Runs with r2SCAN in GPAW are used to find the biaxial strain in the (001) plane at which the band gap of NaAlH4 (I4_1/a) equals 5.19 eV within 0.01 eV. All structures were taken after a relaxation with PBE. Calculations are available only at the following settings: -4.5, -3, -1.5 and 0 %.

The first run, at 0 %, gives 5.22 eV.
Starting at an extreme setting gave a value above the target. The remaining candidates therefore all lie on one side, and -3 % is tried next. The result is 5.12 eV.
The last two runs, joined by a straight line, point to about -0.9 %. The run at -1.5 %, the nearest setting, gives 5.19 eV.
Here the result meets the tolerance, and the search ends.